Which of 13 crystals of space group P2_1/c has a formation energy of −2.179 eV/atom, to within 0.100 eV/atom? We calculate the formation energy for one candidate at a time, using PBEsol in GPAW. The table below lists the volume per atom of each candidate, taken from earlier calculations.

| candidate | volume per atom (Å³) |
|---|---|
| La2MgTiO6 | 12.1 |
| PbS2O5 | 14.8 |
| RbBSe3 | 26.3 |
| ZrHfSe4 | 24.4 |
| TaFeO4 | 11.2 |
| PdPtTe4 | 23.7 |
| WTeO6 | 12.3 |
| TiO2 | 9.6 |
| TiSiGe | 14.7 |
| OsSbSe | 19.7 |
| PtSeS | 21.3 |
| Al9Pt2 | 16.4 |
| BiPO4 | 12.3 |

In earlier results for crystals of space group P2_1/c, the volume per atom and the formation energy mostly rise together, with a larger volume per atom going with a higher formation energy. This tells us which candidate to pick.

First, PdPtTe4: the calculation gives −0.318 eV/atom. Since the value is too high, we look for a smaller volume per atom. PbS2O5 has 14.8 Å³, and its result is −1.223 eV/atom. We are above the target, so we go to TaFeO4, whose volume per atom is smaller at 11.2 Å³. This gives −2.112 eV/atom. That falls within the tolerance, so the search among the crystals is complete.